### Finding a target band gap among crystals of four elements

Search among 16 crystals of four elements for a band gap of 0.490 eV, tolerance 0.100 eV. Each candidate run separately with TPSS in VASP 6.6.1. The table lists the formation energy for each candidate. These values come from earlier calculations.

```
candidate	structure	formation energy (eV/atom)
Zr2TiPb3O9	Pm	-2.493
MgCd2Se2S	P3m1	-0.815
GaInAsP	Pmm2	-0.261
Zn2GeSn2O8	C2/m	-1.610
Sr3Zr2SnO9	P4/mmm	-2.983
SrZnNF	P4/nmm	-1.550
Ni3PtSiGe	P3m1	-0.399
TiSn2Pb3O9	Pm	-1.810
YScTa2O8	P2	-3.243
Y4Hf3SnO14	R-3m	-3.395
BaTaAsO2	P4/mmm	-1.854
Ba2ScTaO6	P4/mmm	-3.217
HfTiPb2O6	Fm-3m	-2.494
Ba2LaTaO6	P4/mmm	-2.886
AlGa2As2N	I-4m2	-0.189
Ca2TiPbO6	P4/mmm	-2.286
```

Earlier results on crystals of four elements: as the formation energy rises, the band gap mostly falls. A higher formation energy usually means a smaller band gap. This guides which candidate to try.

Began with GaInAsP, which gives 0.284 eV. Under target, so lower formation energy next. Candidate Ni3PtSiGe, formation energy -0.399 eV/atom. Result: 0.000 eV. Ni3PtSiGe moved away from the target, against the rule of thumb. So formation energy is not all that counts. Search continues. Under target, so lower formation energy next. Candidate MgCd2Se2S, formation energy -0.815 eV/atom. Result: 0.436 eV. This is the crystal we were looking for. The search ends.